This search looks for the pressure that gives HfTiPb2O6 (P4/mmm) a lattice parameter a of 4.050 Å, within 0.003 Å. All runs use r2SCAN in VASP 6.6.1. The available settings are 0, 3, 6 and 9 GPa, and no others can be run.

Starting at 3 GPa, we get 4.027 Å. Given that pressure usually shortens the lattice parameters, and with the last value too low, the search moves on to 0 GPa. That run gives 4.049 Å. That lands within the tolerance, so we are done after two runs.